Pressure as a control on the mean nearest-neighbour distance of LaScO3 (R-3c)

This search targets a mean nearest-neighbour distance of 2.1224 Å, within 0.0010 Å, for LaScO3 (R-3c). The variable is the pressure, and SCAN calculations in VASP supply each value. We restrict the runs to 0, 2, 4 and 6 GPa, and no intermediate settings are computed.

The search starts at 0 GPa, where the result is 2.1450 Å. The search now has a value that is too high. Because pressure usually brings the atoms closer together, it turns to 4 GPa, and this run produces 2.1295 Å. A linear estimate places the target at about 5.8 GPa. Taking the nearest available setting, 6 GPa, we obtain 2.1224 Å. This meets the target of 2.1224 Å within the tolerance, so no further runs are needed.